### Dependence of the mean nearest-neighbour distance of CaSiO3 (cubic perovskite) on biaxial strain in the (001) plane

This section determines the biaxial strain in the (001) plane at which the mean nearest-neighbour distance of CaSiO3 (cubic perovskite) equals 1.9228 Å to within 0.0010 Å, using WC calculations in SIESTA 5.4.2. The set of settings at which runs are possible is limited to -2.25, -1.5, -0.75 and 0 %.

The initial run is made at 0 % and yields 1.9417 Å. The current value is too high. It is known that stretching a crystal usually moves its atoms apart. The search therefore moves to -0.75 %, which yields 1.9320 Å. A straight line through the last two runs reaches the target at about -1.46 %. The nearest available setting, -1.5 %, gives 1.9225 Å. Since this is within the tolerance, the search terminates here, having required three runs.